Using PBEsol in VASP 6.6.1, we look for the strain along [110] under uniaxial stress that brings the volume per atom of Ba2ZrPbO6 (P4/mmm) to 15.041 Å³, within 0.010 Å³. We can run calculations at -2, -1, 0, +1 and +2 % and at no other settings.

The first run, at 0 %, gives 15.185 Å³.

The current value is too high. It is known that stretching a crystal usually gives it more volume, so -2 % is the sensible next step. The run at -2 % gives 15.046 Å³. This meets the target of 15.041 Å³ within the tolerance, so no further runs are needed.